## Strain along [001] under uniaxial stress required for a target density in IrO2 (rutile)

The target is a density of 11.826 g/cm³ for IrO2 (rutile), within 0.008 g/cm³, and the setting to be found is the strain along [001] under uniaxial stress. All runs use PET-OMAD-S in UPET 0.3.1. The available settings are limited to -2, -1, 0, +1 and +2 %, and no runs are possible between or beyond them.

Starting at 0 %, the calculation gives 11.791 g/cm³. The value so far is too low. Since stretching a crystal usually lowers its density, the next run moves to −1 %, which gives 11.824 g/cm³. This meets the tolerance, and no further runs are needed.